At what pressure does the band gap of KYS2 (R-3m) reach 2.394 eV, to within 0.006 eV? This is answered with a series of PBE calculations in GPAW 26.7.0 with local orbitals. No intermediate settings are available, as runs are limited to 0, 1, 2 and 3 GPa.

The first run, at 3 GPa, gives 2.351 eV. With the first run at the limit of the range giving too low a value, the remaining settings all lie on one side of it. Of these, 1 GPa is taken next. The result is 2.430 eV. The last two runs, joined by a straight line, point to about 1.9 GPa. Running at the nearest available setting, 2 GPa, gives 2.391 eV. With this value inside the tolerance, the workflow finishes.

For reference, the runs are tabulated below in the sequence in which they were made.

| pressure (GPa) | band gap (eV) |
|---|---|
| 3 | 2.351 |
| 1 | 2.430 |
| 2 | 2.391 |